Among 14 crystals that contain gallium, I looked for one with a band gap of 0.9 eV to within 0.1 eV, running HSE06 in VASP 6.6.1 on one candidate after the other. All geometries come from an earlier relaxation with PBEsol. The table below gives the known mean atomic mass of each candidate.

| candidate | mean atomic mass (u) |
|---|---|
| Ga2BP3 (P3m1) | 40.53 |
| Ga4InP5 (R3m) | 54.86 |
| GaIr (CsCl type) | 130.97 |
| Ga5InAs6 (P3m1) | 76.08 |
| YGaN2 (P-4m2) | 46.66 |
| AlGa2AsP2 (Cm) | 50.55 |
| GaAlSb2 (R3m) | 85.06 |
| YScGa2O6 (P2_1/c) | 36.93 |
| Ga2In3As2P3 (Imm2) | 72.67 |
| Al2GaInSb4 (Pmm2) | 90.69 |
| CaLi3GaTe4 (P-43m) | 71.22 |
| LiGaSe2 (Ima2) | 58.65 |
| Ga2InAs3 (C222_1) | 79.84 |
| Al2GaInS6 (Pm) | 43.09 |

In earlier results for crystals that contain gallium, the mean atomic mass and the band gap mostly move in opposite directions. A higher mean atomic mass therefore points to a smaller band gap, and that guides the choice. The search begins with Ga4InP5, which gives 2.0 eV. To bring the value down, the next candidate has a higher mean atomic mass: GaAlSb2 (85.06 u). The result is 0.6 eV. Drawing a straight line through the last two results gives a mean atomic mass of roughly 78.59 u. The closest remaining match is Ga2InAs3 at 79.84 u, with a result of 1.0 eV. That result is within the tolerance of the target, so this is the crystal the search was after.